## Control of the density of Zn5TeC2 (P-62m) by biaxial strain in the (0001) plane

This search seeks the biaxial strain in the (0001) plane at which the density of Zn5TeC2 (P-62m) equals 6.239 g/cm³ within 0.020 g/cm³, computed with PBE+D3 in GPAW 26.7.0. The accessible settings are restricted to -3, -2, -1 and 0 %.

The run at 0 % returns 6.034 g/cm³. The current value is too low, and stretching a crystal usually lowers its density. The search therefore moves to -1 %, with 6.142 g/cm³. A straight line through the last two runs reaches the target at about -1.9 %. The nearest available setting, -2 %, gives 6.252 g/cm³. The result lies within tolerance, so the search stops after three runs.